The question here is which pressure gives RuS2 (Pa-3) a maximum zone-centre phonon frequency without LO shift of 459.2 cm⁻¹, within 1.0 cm⁻¹. We calculate the maximum zone-centre phonon frequency without LO shift with r2SCAN, using the unnamed code. The calculations are possible at 0, 3, 6 and 9 GPa and at no other setting.

We start at 0 GPa and obtain 430.2 cm⁻¹.

I start at one end of the range, and the result falls short. This leaves settings on one side only. With 3 GPa, the value becomes 440.8 cm⁻¹.

From a linear estimate based on the last two runs, we expect the target near 8.2 GPa. We run at 9 GPa, the closest available setting, and obtain 459.7 cm⁻¹.

Since the value is within the tolerance, the search ends.